For Al2Au (antifluorite), the biaxial strain in the (001) plane is sought at which the product of resistivity and mean free path comes to 10.38 ×10⁻¹⁶ Ω m² within 0.02 ×10⁻¹⁶ Ω m². The runs use r2SCAN in the unnamed plane-wave code. Calculations are available only at the following settings: -1, 0, +1 and +2 %.

The search begins at 0 %, with a result of 10.17 ×10⁻¹⁶ Ω m². Since the value is too low and its trend unknown, a second run is made at -1 %. It yields 10.05 ×10⁻¹⁶ Ω m². The last two runs, joined by a straight line, meet the target at about +1.8 %. The run at +2 %, the nearest available, gives 10.38 ×10⁻¹⁶ Ω m². The value falls inside the tolerance around the target, 10.38 ×10⁻¹⁶ Ω m², and the search ends.

The runs described above are listed below in the order in which they were made.

| strain (%) | resistivity × mean free path (×10⁻¹⁶ Ω m²) |
|---|---|
| 0 | 10.17 |
| -1 | 10.05 |
| 2 | 10.38 |